## Screening of crystals that contain selenium for a target minimum direct gap

Calculations with TPSS in VASP are made, candidate by candidate, to find which of 12 crystals that contain selenium reaches a minimum direct gap of 2.97 eV within 0.06 eV. Structural relaxation had been carried out separately, with PBE, prior to these calculations.

For every candidate, the mean atomic mass is available in advance, as listed here.

<table>
<tr><th>candidate</th><th>structure</th><th>mean atomic mass (u)</th></tr>
<tr><td>Zn2Cd3TeSe4</td><td>Cm</td><td>91</td></tr>
<tr><td>Mg2SeS</td><td>P-4m2</td><td>40</td></tr>
<tr><td>Cd5TeSe4</td><td>I-4m2</td><td>101</td></tr>
<tr><td>Mg2Cd3TeSe4</td><td>Cm</td><td>83</td></tr>
<tr><td>MgZnSeS</td><td>Pmm2</td><td>50</td></tr>
<tr><td>Zn2SeS</td><td>P-4m2</td><td>60</td></tr>
<tr><td>SiSnSe4</td><td>P2</td><td>77</td></tr>
<tr><td>Sc2GeTe3Se</td><td>Imm2</td><td>89</td></tr>
<tr><td>Cd3Pb2TeSe4</td><td>Cm</td><td>120</td></tr>
<tr><td>ZnCd2Se3</td><td>I-4m2</td><td>88</td></tr>
<tr><td>Pb2TeSe</td><td>R-3m</td><td>155</td></tr>
<tr><td>KLuTeSe</td><td>Pmm2</td><td>105</td></tr>
</table>

The choice is guided by earlier results for crystals that contain selenium, in which a higher mean atomic mass mostly came with a smaller minimum direct gap.

The minimum direct gap of Zn2SeS, taken first, comes out as 1.67 eV.

As the last value lies below the target, Mg2SeS, with a lower mean atomic mass of 40 u, follows. It yields 2.96 eV.

The target of 2.97 eV is met, so this is the crystal that was looked for.